# The biaxial strain in the (001) plane at which Si3Sn (P-4m2) attains a given mean nearest-neighbour distance

The biaxial strain in the (001) plane is sought at which Si3Sn (P-4m2) has a mean nearest-neighbour distance of 2.4477 Å, within 0.0020 Å, using calculations with PBE in CP2K 2026.2. Calculations are available only at -1.6, -0.8, 0, +0.8 and +1.6 %.

The first run, at +0.8 %, gives 2.4650 Å.

The value so far is too high. Since stretching a crystal usually moves its atoms apart, the next setting is -0.8 %, which gives 2.4474 Å. The result meets the target of 2.4477 Å within the tolerance, so the search stops here.